At which share of In replaced by Al does the bulk modulus of InSb (zinc blende) reach 38.2 GPa, within 0.5 GPa? We answer this with PBE calculations in Quantum ESPRESSO 7.5. The choice is limited to 0, 25, 50, 75 and 100 %, the only settings at which runs can be made.

Start with 0 %: the result is 37.1 GPa. The first result, taken at an end of the range, was too low. That leaves settings on one side only, so we go on with 25 %, which yields 39.8 GPa. Here the search ends without a match. The results for 0 % and 25 % bracket 38.2 GPa, but neither is close enough. The best available is 0 %, giving 37.1 GPa. Straight-line interpolation puts the target at about 10 %.